Among 12 films with (100) faces, one with a band gap of 1.0 eV within 0.1 eV is sought. PBE+D3 calculations in CP2K 2026.2, one candidate at a time. Known mean nearest-neighbour distances of the candidates, taken from earlier calculations, are listed below.

```
candidate     crystal structure    film  mean nearest-neighbour distance (Å)
CuAuSn2(100)               Pnnm  10.5 Å                               2.6859
CuBiTeO(100)             P4/nmm   4.0 Å                               2.3037
CaN2(100)                I4/mmm   9.0 Å                               1.6309
SnO2(100)                rutile   9.5 Å                               2.0703
CsO2(100)                I4/mmm   4.5 Å                               1.9167
BAsO4(100)                  I-4   9.0 Å                               1.5221
Al2O3(100)                 C2/m  17.4 Å                               1.7945
LaCuSb2(100)             P4/nmm   6.6 Å                               2.8641
Si2Ge3C(100)               Imm2   3.6 Å                               2.1208
Bi2SO2(100)              I4/mmm   3.8 Å                               2.3047
AlNO4(100)                  I-4   6.9 Å                               1.4102
LaCuSeO(100)             P4/nmm   6.1 Å                               2.3495
```

In earlier results for films with (100) faces, mean nearest-neighbour distances and band gaps mostly move in opposite directions: a larger mean nearest-neighbour distance usually means a smaller band gap. This guides the choice. First candidate: CuAuSn2(100), 0.0 eV. Since the result falls short, the next pick has a smaller mean nearest-neighbour distance: LaCuSeO(100) at 2.3495 Å, yielding 1.0 eV. Close enough to 1.0 eV, so this is the crystal sought.